The strain along [0001] under uniaxial stress at which the transverse strain of Ti (P6/mmm) reaches 0.27 %, within 0.03 %, was determined by calculations with r2SCAN in the unnamed plane-wave code. The answer has to be looked for among -1.5, -0.75, +0.75 and +1.5 %, since runs are possible at these settings only.

A first run was made at -0.75 % and gave 0.13 %. It is known that a crystal that is stretched in one direction usually shrinks across it. With the current value too low, the search was therefore moved to -1.5 %, where 0.27 % was found. With this result the target of 0.27 % is reached within the tolerance, and the search was ended after two runs.